Target: a minimum optical phonon frequency of 143.60 cm⁻¹ for Ti (hcp), with a tolerance of 0.60 cm⁻¹. We vary the shear strain between [0001] and [1-100] and calculate each case with r2SCAN in the unnamed code. The settings we can actually compute are 0, +1.8, +3.6 and +5.4 %, and no others.

We start at +1.8 % and get 147.54 cm⁻¹.

That is too high. One run does not tell us which way to go, so we try +3.6 % next and get 143.37 cm⁻¹. The result matches 143.60 cm⁻¹ within the tolerance, which ends the search after two runs.